The mean nearest-neighbour distance of BaZrAl2O6 (R32) is to be brought to 2.0085 Å, within 0.0010 Å, by choosing the pressure. PBE calculations in VASP are used. The possible settings are 0, 2, 4 and 6 GPa. Values between them were not calculated.

The search starts at 0 GPa. This gives 2.0165 Å.

The last result was too high. In general, pressure usually brings the atoms closer together. This led to 2 GPa as the next setting, with a result of 2.0091 Å.

This is close enough to the target. The search took two runs in all.